**Finding the right minimum direct gap among crystals that contain beryllium**

Which of 13 crystals that contain beryllium had a minimum direct gap of 2.7 eV, within 0.3 eV? The minimum direct gap was calculated for one candidate at a time with PBE0@PBE in GPAW. The atomic positions and cells came from an earlier relaxation with PBEsol.

Before the search, the mean atomic mass was on hand for all candidates:

\begin{tabular}{lr}
\hline
candidate & mean atomic mass (u) \\
\hline
BeSO4 (I-4) & 17.51 \\
Ba2BeO3 (Cmce) & 55.28 \\
BeCdSeS (P3m1) & 58.11 \\
Zn3BeTe4 (P3m1) & 89.44 \\
RbBe2BO3F2 (R32) & 22.26 \\
Be4TeO7 (F-43m) & 22.97 \\
MgBeSe2 (P3m1) & 47.81 \\
BeO (P4\_2/mnm) & 12.51 \\
BeWO4 (F-43m) & 42.81 \\
K4BeP2 (R-3m) & 32.48 \\
ZnBeSe2 (R3m) & 58.08 \\
BeCd2S3 (P3m1) & 55.00 \\
Ca2BeF6 (Immm) & 22.57 \\
\hline
\end{tabular}

Earlier results for crystals that contain beryllium showed that those with a higher mean atomic mass mostly had a smaller minimum direct gap, and this guided the choice.

First came Ca2BeF6, and its minimum direct gap turned out to be 9.1 eV.

Too high, and the search moved to a higher mean atomic mass, choosing BeCdSeS (58.11 u), which gave 2.7 eV.

The match was close enough to 2.7 eV, and the search among the crystals ended with this one.